Find the thickness of a film with (001) faces that brings the electron affinity of NaCl (rock salt) to 1.60 eV within 0.01 eV. Calculations use PBE in Quantum ESPRESSO. Before these calculations, the structures were relaxed with PBEsol. We may carry out runs at 5.6, 8.4, 11.2 and 14 Å and at no intermediate or additional settings.

A first calculation at 5.6 Å yields 1.72 eV. The first run, at the outermost setting, gave a value that is too high. With that, the search can only move in one direction. Next comes 11.2 Å, with a result of 1.62 eV.

The last step went the right way but not far enough, so we go on to 14 Å. It gives 1.60 eV. This is within the tolerance of the target, so the search ends here.

The following table sets out each run in turn, in the order in which the calculations were made.

| thickness (Å) | electron affinity (eV) |
|---|---|
| 5.6 | 1.72 |
| 11.2 | 1.62 |
| 14 | 1.60 |